On the biaxial strain in the (0001) plane required for a given volume per atom of IrMo (R-3m)

The task is to find the biaxial strain in the (0001) plane at which the volume per atom of IrMo (R-3m) reaches 15.454 Å³, within 0.050 Å³. This is answered by calculations with SevenNet-0 in SevenNet. A run may be performed at each of the settings 0, +1.5, +3 and +4.5 %, but at no other setting.

A first run is made at 0 %. It gives 15.113 Å³. The current value is too low. It is known that stretching a crystal usually gives it more volume, so the search continues with +1.5 %, which yields 15.348 Å³. Since the last step went the right way but fell short, the next run is at +4.5 %. It yields 15.858 Å³. The target lies between the results at +1.5 % and +4.5 %, so the next run is made at +3 %, which lies between them. It gives 15.604 Å³. No available setting meets the target of 15.454 Å³. The neighbouring settings +1.5 % and +3 % bracket it, yet both results fall outside the tolerance. The nearest is +1.5 %, at 15.348 Å³, and linear interpolation between the two places the target at about +2.1 %.